We searched 10 crystals that contain carbon for a shear modulus of 82 GPa within 5 GPa, calculating one candidate at a time with SevenNet-l3i5 in SevenNet.

From earlier calculations, the candidates have the following formation energies:

| candidate | structure | formation energy (eV/atom) |
|---|---|---|
| MgScInC | P-6m2 | -0.1691 |
| Ta4CN3 | Pm-3m | -0.8390 |
| TaNbC2 | Pmma | -0.4895 |
| HfTaC2 | P4/mmm | -0.8446 |
| Ti4VCN4 | R3m | -1.4443 |
| Mn6GaAuC2 | P4/mmm | -0.1234 |
| TiAl4C4 | P-3m1 | -0.2835 |
| Ta4V2C3N3 | P-62m | -0.6464 |
| Ga2CO | P-6m2 | -0.4050 |
| Zr2HfCN2 | P3m1 | -1.5198 |

For crystals that contain carbon, earlier results mostly pair a higher formation energy with a lower shear modulus, and this guides the search. We start with Ti4VCN4, which gives 121 GPa. Too high. Next is Ta4CN3, with the higher formation energy of -0.8390 eV/atom, giving 79 GPa. The target, 82 GPa, is met within tolerance, so the search ends with this crystal after two runs.